Tuning the band gap of La2Sn2O7 (Fd-3m) through the strain along [001] under uniaxial stress

The aim of this part of the work was to locate the strain along [001] under uniaxial stress for which the band gap of La2Sn2O7 (Fd-3m) equals 3.422 eV within a tolerance of 0.005 eV. The calculations were carried out with r2SCAN in the unnamed plane-wave code. Since runs are possible only at -3, -2, -1 and 0 %, the answer is restricted to these values.

The search started from 0 %, which gives a value of 3.521 eV. With the first run at the edge of the range giving too high a value, the search could continue in one direction only, and the run at -2 % then gave 3.461 eV. A straight line through the last two results reaches the target at about -3.3 %. The nearest available setting is -3 %, which gives 3.422 eV. The result is thus within the tolerance, and the search concluded after three runs in total.